For RbNaH2O2 (Pm), the biaxial strain in the (001) plane giving a density of 2.228 g/cm³ within 0.005 g/cm³ is located by calculations with PBE in VASP. Calculations are available only at the following settings: 0, +1, +2 and +3 %.

The search starts at 0 %, with a result of 2.293 g/cm³.

It is known that stretching a crystal usually lowers its density. As the value was too high, the search moved to +1 %, and the result was 2.259 g/cm³.

A linear estimate based on the last two runs points to about +1.9 %, and the nearest available setting, +2 %, yields 2.228 g/cm³.

This lies within the tolerance of the target value, and the search ends here.